## Search over share of Zr replaced by Nb for the entropy at 298 K of ZrB2 (P6/mmm)

Calculations with PBEsol in VASP were used to find the share of Zr replaced by Nb at which the entropy at 298 K of ZrB2 (P6/mmm) came to 12.34 J/(K·mol of atoms), to within 0.07 J/(K·mol of atoms). Runs were available for 0, 33.3, 66.7 and 100 %, and only for these.

A first run was made at 100 %. It gave 13.03 J/(K·mol of atoms).

Next came 33.3 %, which gave 11.98 J/(K·mol of atoms). It was chosen because the first run, made at an extreme setting, had given a value that was too high, leaving settings on one side only.

A linear estimate from the last two runs put the target at about 56 %. The run was made at 66.7 %, the closest setting available, and gave 12.35 J/(K·mol of atoms).

With this the target of 12.34 J/(K·mol of atoms) was met within the tolerance, and the search stopped.